### The minimum direct gap of Tl3AsSe3 (R3m) as a function of pressure

The target is a minimum direct gap of 0.46 eV for Tl3AsSe3 (R3m), within 0.02 eV. We calculate with r2SCAN in GPAW 26.7.0 to locate the pressure that gives it. Runs are available at 0, 1, 2 and 3 GPa and at no other setting.

The search begins at 0 GPa, which gives 0.95 eV. The opening run at the edge of the range returns a value above the target. That leaves settings on one side only, and 2 GPa comes next, with a result of 0.58 eV. A straight line through the two latest points meets the target near 2.6 GPa. At 3 GPa, the closest available setting, we obtain 0.45 eV. With this the search reaches 0.46 eV within the tolerance and stops.